**Finding the shear strain between [110] and [001] at which Li2S (antifluorite) reaches the wanted band gap**

You want to know what shear strain between [110] and [001] brings the band gap of Li2S (antifluorite) to 4.280 eV, give or take 0.007 eV. I find out with HSE06 in VASP. The structures come from an earlier relaxation with PBEsol, not with the method used here. Keep in mind that the setup allows 0, +1.5, +3 and +4.5 % and nothing else.

The first result, at +1.5 %, is 4.329 eV. The value lies above the target. To find the direction, I add a run at +3 %, which gives 4.297 eV. From the last two runs, a linear estimate gives about +3.8 %. The nearest available setting is +4.5 %, and there I get 4.262 eV. Although 4.280 eV falls between the results for the neighbouring settings +3 % and +4.5 %, neither of them comes within the tolerance, so the search ends without a match. Of the two, +3 % comes closest with 4.297 eV, and interpolating linearly between them puts the target near +3.7 %.